### Setting the minimum direct gap of ScInSi2O7 (C2) by varying the pressure

For ScInSi2O7 (C2), the pressure giving a minimum direct gap of 3.90 eV (within 0.02 eV) is determined by a series of PBEsol runs in Quantum ESPRESSO 7.5. Calculations are available for 0, 3, 6 and 12 GPa only.

The search is started at 6 GPa, which gives 3.83 eV.

The value is too low. Since one run does not show which way to go, a second run is made at 0 GPa, giving 3.65 eV.

The change moved the value away from the target. A run on the other side, at 12 GPa, gives 3.95 eV.

Neither 6 GPa nor 12 GPa, adjacent among the available settings, gives a result within the tolerance, although the target of 3.90 eV lies between them. The closest result, 3.95 eV, is obtained for 12 GPa. The target would be reached at about 9.5 GPa on a linear estimate.

The runs are summarised in the following table, in the order in which they were carried out.

```
pressure (GPa)  minimum direct gap (eV)
6                                  3.83
0                                  3.65
12                                 3.95
```